Band gap of SnC (P6_3mc) as a function of biaxial strain in the (0001) plane

We want to know the biaxial strain in the (0001) plane at which SnC (P6_3mc) has a band gap of 0.855 eV, to within 0.020 eV. The runs below were done with PBEsol in GPAW 26.7.0. Keep in mind that runs exist for 0, +1.2, +2.4 and +3.6 % only.

A first calculation at +2.4 % yields 0.589 eV. That is too low, and one run alone does not show which way to go, so a second run is made at +3.6 %. It gives 0.423 eV. From a linear estimate based on the last two runs, the target should lie at about +0.5 %. Running at 0 %, the closest available setting, gives 0.868 eV. This meets the target within the tolerance. In total the search took three runs.